Problem: at which strain along [0001] under uniaxial stress does the transverse strain of Mg3Zn2O5 (R-3m) reach -0.6 %, within 0.1 %? Calculations with rigid-ion Morse in LAMMPS 22 Jul 2025 answer this. The set of settings for which results can be obtained is limited to -3, -1.5, +1.5 and +3 %.

First run: -3 %, result 0.8 %. The current result is too high. It is known that a crystal that is stretched in one direction usually shrinks across it. The search therefore moves to +1.5 %, which yields -0.3 %. The linear estimate from the last two runs is about +2.7 %. The next run is at the nearest setting, +3 %, and gives -0.6 %. The deviation from the target -0.6 % is within the tolerance. The search ends here.